### The ionisation energy as a selection criterion for films with (11-20) faces

The ionisation energy is to be calculated with LAK in VASP, one crystal at a time, until one of 10 films with (11-20) faces is found with a value of 2.931 eV, within 0.060 eV. All calculations start from structures that were relaxed earlier with r2SCAN. The table below summarises the band gap for each candidate, taken from earlier calculations.

```
candidate          crystal structure    film  band gap (eV)
AlInSbP(11-20)                  P3m1   4.2 Å           2.04
ZnHgSeS(11-20)                  P3m1   8.1 Å           1.91
GeTe(11-20)                      R3m   6.3 Å           0.78
Al2GaIn2P5(11-20)                R3m   4.0 Å           2.53
Al3GaBiAs3(11-20)                R3m  10.3 Å           0.76
Zn2BeS3(11-20)                  P3m1   5.5 Å           3.17
MgHg2S3(11-20)                  P3m1   6.2 Å           1.87
Ba2TlPCl2(11-20)               P-6m2   8.9 Å           0.64
Al2PN(11-20)                     R3m   6.9 Å           2.01
Ge2SnTe2Se(11-20)               P3m1   8.4 Å           0.93
```

In earlier results for films with (11-20) faces, those with a larger band gap mostly also had a higher ionisation energy. This trend is used to decide which candidate to try next. Candidate 1 is Al3GaBiAs3(11-20), giving 4.784 eV. The result lies above the target, which points to a smaller band gap. The next candidate is Ba2TlPCl2(11-20), with 0.64 eV, and it gives 2.920 eV. The result matches the target of 2.931 eV within the tolerance, and this crystal is the one sought. The search ends after two runs.